At what strain along [001] under uniaxial stress does the density of YN (rock salt) reach 5.806 g/cm³, within 0.005 g/cm³? Calculations with HSE06 in the unnamed plane-wave code answer the question. The calculations could be run only at -1, 0, +1 and +2 %.

We start at 0 %. The result is 5.876 g/cm³. A known effect guides the next step: stretching a crystal usually lowers its density. The value so far is too high. So the search moves to +1 %. That run gives 5.842 g/cm³.

A linear estimate from the last two runs puts the target near +2.1 %. We run at +2 %, the nearest setting. The result is 5.808 g/cm³. It lies within the tolerance of the target. No further run is needed.